The question is which of 10 crystals that contain zirconium has a maximum zone-centre phonon frequency without LO shift of 407 cm⁻¹, within 10 cm⁻¹. The maximum zone-centre phonon frequency without LO shift is calculated for one candidate at a time with r2SCAN in the unnamed code. Earlier calculations give the bulk modulus of each candidate. The table lists these values.

\begin{tabular}{lr}
\hline
candidate & bulk modulus (GPa) \\
\hline
ZrIn3N4 (Pm-3m) & 185.17 \\
Sc3ZrN4 (Pm-3m) & 229.38 \\
ZrNbSi (P3m1) & 122.57 \\
Zr3HfN4 (P-6m2) & 263.27 \\
ZrSnTe (P4/nmm) & 88.10 \\
ZrCo2 (cubic Laves) & 202.67 \\
ZrTiN (Pmn2\_1) & 193.82 \\
ZrHf2TiN4 (I-4m2) & 273.57 \\
ZrHf2CN2 (P-3m1) & 263.55 \\
ZrHfN2 (P-6m2) & 267.12 \\
\hline
\end{tabular}

This search draws on earlier results for crystals that contain zirconium. In those, the maximum zone-centre phonon frequency without LO shift was mostly higher when the bulk modulus was higher. The next candidate is chosen accordingly. The search starts with ZrSnTe. The result is 211 cm⁻¹. A result that is too low calls for a higher bulk modulus. The candidate ZrIn3N4 has 185.17 GPa. It yields 473 cm⁻¹. The value is too high. The search moves to a lower bulk modulus. For ZrNbSi, with 122.57 GPa, the result is 402 cm⁻¹. This crystal meets the target of 407 cm⁻¹. The search ends here.